The search covers 13 crystals that contain zinc and looks for a density of 4.41 g/cm³ ± 0.10 g/cm³. Each candidate gets its own PET-OMat-S calculation in UPET 0.3.1.

For every candidate, the mean atomic mass is known in advance:

```
candidate      structure  mean atomic mass (u)
V2Zn5Al             C222                    57
Zn2CdSb2           P-3m1                    97
La2ZnCu2Sn            Pc                    98
MgZn2Se3           I-4m2                    65
ZnP4            P4_12_12                    38
ZnFe2Se4          spinel                    70
Zn2BeSe2S           P3m1                    55
TiZnCu2S4            I-4                    46
Zn3Hg2TeSe2S2         Pm                    95
BaZn2Ga2          P4/nmm                    82
Zn2GeSnAs4          Aem2                    78
MgZn2CdSe2S2          Cm                    61
K6ZnSe4           P6_3mc                    56
```

Earlier results on crystals that contain zinc guide the selection. Where the mean atomic mass is higher, the density is mostly higher as well.

The first candidate is Zn2CdSb2, with a density of 6.47 g/cm³. Since the value is too high, we choose MgZn2Se3, whose mean atomic mass is lower at 65 u. Its result is 4.39 g/cm³. After two runs, MgZn2Se3 gives 4.39 g/cm³ and meets the target of 4.41 g/cm³.